**Selecting from crystals that contain gallium by their band gaps**

Calculations with WC, carried out in SIESTA 5.4.2 for one candidate after another, are used to find which of 14 crystals that contain gallium has a band gap of 2.18 eV within 0.10 eV. The crystal structures had been relaxed beforehand with PBEsol.

For every candidate the mean atomic mass is known in advance. The values are given below.

```
candidate           mean atomic mass (u)
GaNi3 (Cu3Au type)                 61.45
Sc3AlGa4O12 (P1)                   31.64
AlGa2Sb2As (P3m1)                  80.81
GaInP2 (P-4m2)                     61.62
GaIn2SbAs2 (P3m1)                  95.16
Al5GaN6 (P31m)                     24.06
GaInAsN (R3m)                      68.37
Sc2GaN3 (P3m1)                     33.61
SrGa2As2 (P2_1/c)                  75.38
Ga6SbAs5 (P3m1)                    76.23
AlGa7N8 (P3m1)                     39.19
GaIn3P4 (P-43m)                    67.26
ScGaB2N4 (Amm2)                    24.04
GaCuSe2 (P3m1)                     72.80
```

Among crystals that contain gallium, a higher mean atomic mass has mostly gone together with a smaller band gap in earlier results, and the search makes use of this. The search starts with Sc2GaN3. Its band gap is 2.49 eV. Being too high, the value points to a higher mean atomic mass. Accordingly, GaNi3 (61.45 u) is calculated next, giving 0.00 eV. According to a straight line through the two most recent results, the target corresponds to a mean atomic mass of about 37.08 u. Of the crystals not yet calculated, AlGa7N8, with 39.19 u, lies nearest, and it gives 2.12 eV. Since this falls within the tolerance, the search is complete and this crystal is the answer.